Which pressure gives Ba2ZrTiO6 (P4/mmm) the volume per atom I want

I wanted the pressure at which Ba2ZrTiO6 (P4/mmm) has a volume per atom of 13.15 Å³, to within 0.02 Å³. To find it, I ran PET-OMAD-S in UPET. I have 0, 1.5, 3, 4.5 and 6 GPa to choose from when setting up runs, and nothing in between.

The first run, at 0 GPa, gives 13.63 Å³.

The result so far is too high. Since pressure lowers the volume per atom, I moved to 1.5 GPa, which gives 13.50 Å³.

The linear estimate from the last two points is about 5.5 GPa. I ran the closest available setting, 6 GPa, and got 13.16 Å³.

This meets the target of 13.15 Å³ within the tolerance, and I stopped after three runs.